The task is to find the strain along the line at right angles to a shortest lattice vector under uniaxial stress at which the ionisation energy of Sn3Se4S2 (single layer) reaches 6.205 eV, within 0.007 eV. PBE calculations in VASP 6.6.1 provide the answer. The available runs cover -2, -1, 0, +1 and +2 % and no settings in between.

Starting at 0 %, the result is 6.251 eV.

The value exceeds the target. A single run gives no direction, so we try +2 % next and get 6.282 eV.

The linear estimate from the last two runs puts the target near −3.0 %. We run the closest setting, −2 %, and get 6.133 eV.

The results at −2 % and 0 % fall on either side of the target, so we run −1 % in between and obtain 6.203 eV.

That result meets the tolerance, and the search ends after four runs.

All runs described so far appear in the table below in the order they were made.

| strain (%) | ionisation energy (eV) |
|---|---|
| 0 | 6.251 |
| 2 | 6.282 |
| −2 | 6.133 |
| −1 | 6.203 |